Calculations with HSE06+D3(BJ) in the unnamed plane-wave code are used to determine the strain along [0001] under uniaxial stress at which Zn2SiGeSe6 (R3) has a volume per atom of 20.94 Å³, to within 0.03 Å³. No settings other than -1.5, -0.75, 0, +0.75 and +1.5 % were considered in the runs.

Starting at 0 %, the result is 20.66 Å³.

The current value is too low, and the physics offers a clear guide here: stretching a crystal usually gives it more volume. Following this, the search turns to +0.75 %, where the value is 20.80 Å³.

Fitting a straight line to the last two results gives an estimate of about +1.50 %. The nearest available choice is +1.5 %, where the calculation returns 20.93 Å³.

With the result now inside the tolerance, the search ends. It required three runs in all.